At which biaxial strain in the (0001) plane does the band gap of WMoSe2S2 (P3m1) reach 1.06 eV, within 0.01 eV? We answer this with calculations using HSE06@PBE in GPAW 26.7.0. Keep in mind that the structures were first relaxed with PBE+D3(BJ), and only then were the values calculated with another method. For this question, the runs are limited to -2.4, -1.2, 0, +1.2 and +2.4 %. Other settings cannot be computed here.

Our first run is at 0 %. It gives 1.10 eV.
Too high. To see which way the value moves, we need a second run, this time at +1.2 %. It gives 1.08 eV.
If we draw a straight line through the last two results, it hits the target at about +2.4 %. We run the nearest available setting, +2.4 %, and get 1.06 eV.
We have hit the target of 1.06 eV closely enough, so no more runs are needed. In total the search took three runs.